The aim is to find, among 9 point defects in crystals that contain germanium, one with a substitution energy of 1.282 eV, to within 0.080 eV. Candidates are calculated one after another with HSE06, using the unnamed code.

The change in volume per atom of each candidate is known from earlier calculations:

```
candidate  crystal structure                      defect  change in volume (%)
Cu3Ge               P6_3/mmc  Ni-doped, cell of 24 atoms                  -0.9
BaMg2Ge2              I4/mmm  Li-doped, cell of 25 atoms                  -0.5
Mo3Ge                  Pm-3n  Sb-doped, cell of 32 atoms                   1.3
NiPdGe                P4/nmm  Si-doped, cell of 24 atoms                  -0.9
HfCo4Ge6               I-42m  Zn-doped, cell of 33 atoms                  -0.3
GeO2                  P3_121  Bi-doped, cell of 27 atoms                   5.4
Hf5Ge3              P6_3/mcm  Sb-doped, cell of 32 atoms                   1.2
CdGeAs2                I-42d  Zn-doped, cell of 40 atoms                  -1.0
La2MgGeO6                R-3  Si-doped, cell of 40 atoms                  -1.4
```

For point defects in crystals that contain germanium, earlier results suggest that change in volume per atom and substitution energy rise together: a larger change in volume per atom usually means a higher substitution energy. This is how the candidates are chosen.

Candidate 1 is Zn-doped CdGeAs2. The calculation gives -0.208 eV. That is below the target, so the next candidate has a larger change in volume per atom: Sb-doped Hf5Ge3, at 1.2 %. It gives 0.678 eV. Too low, so a larger change in volume per atom is wanted next. Sb-doped Mo3Ge, with 1.3 %, gives 1.123 eV. Since the value lies below the target, we take Bi-doped GeO2, whose change in volume per atom is larger at 5.4 %. Its result is 3.919 eV. After four runs, the search ends without a match. The results so far, together with the rule that guided the search, place the wanted change in volume per atom between 1.3 % and 5.4 %, but none of the untried candidates falls in that range. The closest result was that of Sb-doped Mo3Ge, at 1.123 eV.